**Which of the crystals of three elements has the wanted band gap**

Which of these 13 crystals of three elements has a band gap of 1.633 eV, within 0.100 eV? The band gap is calculated with AM05 in Elk 10.4.9, one candidate at a time. Before these calculations, all structures had been relaxed with PBEsol. For every candidate, the mean atomic mass is known in advance. Here it is:

| candidate | structure | mean atomic mass (u) |
|---|---|---|
| TaNbC2 | P-6m2 | 74 |
| Sr3SeO2 | P-3m1 | 62 |
| CsRb3F4 | Pm-3m | 58 |
| AlRu2Mo | Heusler | 81 |
| Ca2TeSe | P-6m2 | 72 |
| Cs2SnI6 | Fm-3m | 127 |
| AgAuS | Cmcm | 112 |
| AlAgGe | half-Heusler | 69 |
| Na4H3Cl | Pm-3m | 16 |
| ScTaO4 | P-4m2 | 48 |
| Ti2PtW | P4/mmm | 119 |
| Cd2TeSe | R3m | 108 |
| Cd2TeS | P-4m2 | 96 |

As a guide, earlier results show that crystals of three elements with a higher mean atomic mass mostly have a smaller band gap.

A first calculation for AlRu2Mo yields a band gap of 0.000 eV. Since the result is below the target, a crystal with a lower mean atomic mass comes next. ScTaO4, at 48 u, gives 2.550 eV. That is too high, so the next candidate has a higher mean atomic mass: Sr3SeO2, with 62 u. It gives 1.586 eV. So this is the crystal in question, and the search stops after three runs.